This section describes a search for the biaxial strain in its plane that brings the ionisation energy of InSiTe3 (single layer) to 5.612 eV, with a tolerance of 0.030 eV. All runs use TASK in VASP 6.6.1. Prior to these calculations, all structures were relaxed with HSE06. Runs are possible at the following settings only: -3, -1.5, 0, +1.5 and +3 %.

The first run is made at 0 % and gives 5.497 eV.

The result is too low, and one run does not show which way the setting should be changed. A second run is therefore made at −1.5 %, giving 5.375 eV.

A straight line through the last two runs reaches the target at about +1.4 %. The nearest available setting, +1.5 %, is used next and gives 5.617 eV.

This is within the tolerance around the target of 5.612 eV, and the search is ended after three runs.